Calculations with MACE-MPA-0 in MACE 0.3.16 are used to find the biaxial strain in the (001) plane at which RuO2 (rutile) has an in-plane stress of -6.52 GPa, to within 0.60 GPa. Calculations are available for -2.4, -1.2, +1.2 and +2.4 % only.

The first calculation, at +1.2 %, results in 2.62 GPa. The result is too high, and more stretching needs more tensile stress. The next setting is therefore -2.4 %, for which -6.38 GPa is obtained. This is within the tolerance, and the search is ended.